We want the strain along [0001] under uniaxial stress at which MgGeN2 (R-3m) has a density of 5.48 g/cm³, to within 0.01 g/cm³. To find it we run PET-OMAD-S in UPET 0.3.1 at several settings. Runs are possible only at -0.8, 0, +0.8 and +1.6 %.

The first run, at +0.8 %, gives 5.44 g/cm³. The current result is too low. It helps to recall that stretching a crystal usually lowers its density. Following that, we moved to 0 %, with a result of 5.48 g/cm³. The result lies within the tolerance, and we stop the search at this point.